We determine the strain along [001] under uniaxial stress at which HfNbCr2Mo4 (P4/mmm) has a mean nearest-neighbour distance of 2.698 Å. The tolerance is 0.001 Å. Calculations use r2SCAN as implemented in VASP 6.6.1. Calculations are available only at -1, 0, +1 and +2 %.

At 0 %, the first calculation yields 2.702 Å.

The current result is too high. It is known that stretching a crystal usually moves its atoms apart. This points to -1 %, which yields 2.698 Å.

This agrees with the target within the tolerance, and the search ends.